The question addressed here is at which pressure the lattice parameter a of Ga2InP3 (Imm2) comes to 3.902 Å, allowing a deviation of 0.006 Å. Calculations with PET-OMAD-S, run in UPET, are used to answer it. The settings available for runs are 0, 2, 4 and 8 GPa, and each run uses exactly one of them.

A first calculation at 0 GPa returns 3.939 Å. The value so far was too high, and since pressure usually shortens the lattice parameters, the search moved to 2 GPa, which gave 3.905 Å. This meets the target of 3.902 Å within the tolerance, and the search stopped after two runs in total.